Calculations with GPAW at the r2SCAN level are applied to 11 crystals that contain indium, one at a time, to find a crystal whose band gap is 2.093 eV within 0.090 eV. All crystals were first relaxed at the PBE level, and these structures were then used throughout.

For all candidates the mean atomic mass is available in advance, as the following table shows.

```
candidate      structure  mean atomic mass (u)
AlGaIn2S6          P-6m2                 51.87
AlIn2Sb2P           P3m1                 88.52
ScAlIn2N4           P3m1                 44.70
InCuTe2             P3m1                108.39
YSc2AlGaInN6          C2                 39.53
Al2GaIn3As4P2         C2                 69.15
In2SbP              R-3m                 95.59
In2BrCl           P4/mmm                 86.25
AgInTe2              R3m                119.47
AlIn2SbAs2         I-4m2                 88.04
ScInGe2O7             C2                 37.91
```

Earlier results for crystals that contain indium show that those with a higher mean atomic mass mostly have a smaller band gap, and this trend guided the choice of candidates.

Beginning with In2BrCl, one obtains a band gap of 1.437 eV.

As the result falls short of the target, the search turns to a crystal with a lower mean atomic mass, namely Al2GaIn3As4P2 (69.15 u), and obtains 1.014 eV.

That Al2GaIn3As4P2 moves the result away from the target shows the limits of the rule of thumb, since the mean atomic mass is not all that counts. Since the target is undershot, the next candidate is YSc2AlGaInN6, whose mean atomic mass is lower at 39.53 u, and it returns 2.125 eV.

The crystal thus satisfies the requirement, and the search concluded after three runs.